Searching among crystals of three elements for a target minimum direct gap

The aim is to find which of 16 crystals of three elements has a minimum direct gap of 4.23 eV within 0.30 eV. Calculations with HSE06@PBE in GPAW 26.7.0 treat the candidates one after the other. A preceding relaxation with PBEsol provides the crystal structures used here.

For every candidate, the mean atomic mass is already known and appears in the table below.

| candidate | structure | mean atomic mass (u) |
|---|---|---|
| AlGa5Sb6 | P3m1 | 92 |
| K2CaH4 | I4/mmm | 17 |
| LuTaO4 | P2/c | 70 |
| Na2PtCl6 | Fm-3m | 50 |
| Zr3SiO8 | C2/m | 36 |
| BaAgF3 | cubic perovskite | 60 |
| Ge3SnTe4 | Cm | 106 |
| La5YO9 | Cm | 62 |
| W2MoO9 | Cmmm | 51 |
| NaBH4 | P4_2/nmc | 6 |
| Zn3HgSe4 | Cm | 89 |
| ZrHf3Se8 | I-42m | 105 |
| KAsF6 | R-3m | 29 |
| RbBSe3 | P2_1/c | 67 |
| Zn2Ga2O5 | P6_3/mmc | 39 |
| Si3SnO8 | Cmmm | 28 |

The choice of candidates follows a trend seen in earlier results for crystals of three elements. In these, a higher mean atomic mass usually comes with a smaller minimum direct gap.

For RbBSe3, the first candidate, the calculation gives 2.55 eV.

The value falls short of the target. We therefore choose Zn2Ga2O5, whose mean atomic mass is lower at 39 u, and obtain 3.02 eV.

The result lies below the target, which points to Si3SnO8 with its lower mean atomic mass of 28 u. It yields 5.39 eV.

A straight line through the last two results puts the target at a mean atomic mass of about 33 u. Of the remaining candidates, Zr3SiO8 comes closest (36 u) and gives 4.40 eV.

This crystal is therefore the one we look for, and the search ends.